Target: a surface energy of 2.879 J/m², within 0.030 J/m², among 10 films with (110) faces that contain tungsten. Candidates are calculated one at a time with PBE in VASP. Mean nearest-neighbour distance from earlier calculations, by candidate:

| candidate | crystal structure | film | mean nearest-neighbour distance (Å) |
|---|---|---|---|
| WSi2(110) | I4/mmm | 13.7 Å | 2.5563 |
| WMo(110) | P4/mmm | 9.0 Å | 2.6732 |
| WB(110) | I4_1/amd | 6.7 Å | 2.0170 |
| Ta2W(110) | P4/mmm | 4.6 Å | 2.6627 |
| WMoSi4(110) | C2/m | 8.9 Å | 2.5558 |
| W2MoSi6(110) | Fmmm | 7.9 Å | 2.4747 |
| W(110) | bcc | 11.3 Å | 2.7064 |
| TaNbW3(110) | I4mm | 4.6 Å | 2.6200 |
| WMo6(110) | C2/m | 8.7 Å | 2.6088 |
| AlFe2W(110) | Heusler | 6.2 Å | 2.4688 |

Earlier results for films with (110) faces that contain tungsten show that those with a larger mean nearest-neighbour distance mostly have a higher surface energy. This guides the choice of candidates.

Starting with WB(110), the calculation gives 2.282 J/m².

Below target. AlFe2W(110), whose mean nearest-neighbour distance is larger at 2.4688 Å, gives 2.483 J/m².

That is too low. Next comes a crystal with a larger mean nearest-neighbour distance: WMo(110), at 2.6732 Å. It gives 3.037 J/m².

A straight line through the last two results puts the target at a mean nearest-neighbour distance of about 2.6149 Å. Nearest among those left: TaNbW3(110) (2.6200 Å), giving 2.891 J/m².

With a target of 2.879 J/m², this crystal meets the criterion, and no further crystals are needed.